At which pressure does the lattice parameter c of Sr2MgTeO6 (P4/mmm) reach 8.077 Å, within 0.010 Å? Answered by r2SCAN calculations in VASP. Only 0, 2, 4 and 6 GPa are available as settings.

First run at 0 GPa: 8.273 Å. Because pressure usually shortens the lattice parameters and the current value is too high, 2 GPa is tried next. It gives 8.198 Å. A straight line through the last two results points to about 5.2 GPa. 6 GPa is the nearest setting and gives 8.070 Å. This lies within tolerance. No further runs are needed.